**The biaxial strain in the (0001) plane at which ScAlN2 (P3m1) reaches a target density**

At which biaxial strain in the (0001) plane does the density of ScAlN2 (P3m1) come to 3.39 g/cm³, within 0.01 g/cm³? I answered this with calculations using PET-OMat-S in UPET 0.3.1. Only -4.5, -3, -1.5 and 0 % can be used as settings.

I started at 0 %, which gives 3.29 g/cm³. The value so far is too low. Since stretching a crystal usually lowers its density, I moved to -3 %, which gave 3.39 g/cm³. The value is within the tolerance, so the search was complete after two runs.